Pressure as a handle on the band gap of NbAlO4 (P-4m2)

In this exercise, the pressure is varied until the band gap of NbAlO4 (P-4m2) lies within 0.008 eV of 2.422 eV. The band gap is calculated with optB86b-vdW in VASP 6.6.1. Before these calculations, the structures had been relaxed with another method, PBEsol. Runs can only be set up at the following settings: 0, 5, 10 and 20 GPa.

The first run, at 0 GPa, gives 2.260 eV. Since the starting setting was an extreme one and its result came out too low, the search can only move in one direction. Trying 5 GPa gives 2.306 eV.

Next, a linear estimate from the last two runs gives about 17.6 GPa, so the run is made at 20 GPa. It gives 2.420 eV. Since this is within the tolerance, no further runs are needed. In total the search took three runs.

For reference, here are the runs just described, listed in the order in which they were done.

```
pressure (GPa)  band gap (eV)
0                       2.260
5                       2.306
20                      2.420
```